For ScInO3 (P6_3/mmc), we want the biaxial strain in the (10-10) plane at which its minimum direct gap equals 2.492 eV within 0.010 eV. Runs with PBE in CP2K settle this. We took the crystal structures as relaxed beforehand with PBEsol. Calculations were possible only at -3, -1.5, 0, +1.5 and +3 %.

At 0 %, the first calculation gives 2.394 eV. The value is below the target. With only one run we cannot tell which direction helps, so we try -1.5 % as well, which gives 2.443 eV. Going by a straight line through the last two runs, the target lies at about -3.0 %. So the next run is at -3 %, the nearest possible setting, which gives 2.490 eV. This run, at -3 %, gives 2.490 eV and meets the target, so we stop after three runs.